The aim here is to find the biaxial strain in the (0001) plane at which the minimum direct gap of YScInN3 (P-3m1) reaches 0.986 eV within 0.010 eV, using PW91 calculations in SIESTA 5.4.2. Each structure entered these calculations after a prior relaxation with PBE. Runs are available at -0.75, 0, +0.75 and +1.5 % and at no other settings, which means the setting in question can only be one of these.

The first run, at 0 %, gives 0.956 eV.

The result falls short of the target, and a second point is needed to tell which way to move. At +0.75 %, the value is 1.006 eV.

The settings 0 % and +0.75 % sit next to each other and their results enclose 0.986 eV, but both fall outside the tolerance. Of the two, +0.75 % comes closest, at 1.006 eV. A straight line drawn between the results meets the target at roughly +0.45 %.